The question is at which biaxial strain in the (100) plane the density of Hf5Nb3C8 (P4/mmm) reaches 11.196 g/cm³, within 0.020 g/cm³. We answer it with PET-MAD-S 1.6 calculations in UPET. Only the settings -1.5, -0.75, 0, +0.75 and +1.5 % can be used here, so any value in between has to be judged from these runs.

Run 1 is at 0 % and yields 10.957 g/cm³.
At this point the result is too low. It is known that stretching a crystal usually lowers its density. Following that, the next run uses −1.5 %, and the value there is 11.196 g/cm³.
That meets the target within the tolerance, which ends the search after two runs.